For ZrS2 (R-3m), which biaxial strain in the (0001) plane gives an in-plane stress of -0.7 GPa, within 0.2 GPa? I find out by running r2SCAN+D3(BJ) calculations in the unnamed code. Keep in mind that the calculations cover just -1, -0.5, +0.5 and +1 %. Values in between were not computed.

I start at -1 % and get -1.7 GPa. The value so far is too low. Since more stretching needs more tensile stress, I know which side to search on, and I try -0.5 % next. It gives -0.8 GPa. This meets the target of -0.7 GPa within the tolerance, and the search stops.